Runs with PBEsol in GPAW 26.7.0 are used to locate the strain along [100] under uniaxial stress at which the volume per atom of BaY2MnO5 (Immm) equals 13.738 Å³, within 0.010 Å³. The calculations can be done at -1.6, -0.8, 0, +0.8 and +1.6 % and at no other settings.

Run 1, at -0.8 %, gives 13.624 Å³. Current value: too low. Since stretching a crystal usually gives it more volume, the next setting is +0.8 %. Result: 13.741 Å³. The target was 13.738 Å³, and this result is within tolerance. Done. By interpolation between the runs, the exact value 13.738 Å³ corresponds to about +0.759 %.